### GeSeS (P-3m1): the share of Ge replaced by In needed for a target lattice parameter a

At which share of Ge replaced by In does the lattice parameter a of GeSeS (P-3m1) reach 3.5161 Å, within 0.0008 Å? r2SCAN+D3(BJ) calculations in the unnamed plane-wave code answer this. Only the settings 0, 4.17, 7.14 and 12.5 % can be computed.

The first run, at 4.17 %, gives 3.5065 Å. This is too low, and a single run does not show which way to go. A second run at 0 % gives 3.5004 Å.

A straight line through the last two runs reaches the target at about 10.7 %. The nearest available setting, 12.5 %, gives 3.5161 Å. The result lies close enough to 3.5161 Å, within the tolerance, and the search is complete.

The complete list of runs, in the sequence they were carried out, is given here.

| share replaced (%) | a (Å) |
|---|---|
| 4.17 | 3.5065 |
| 0 | 3.5004 |
| 12.5 | 3.5161 |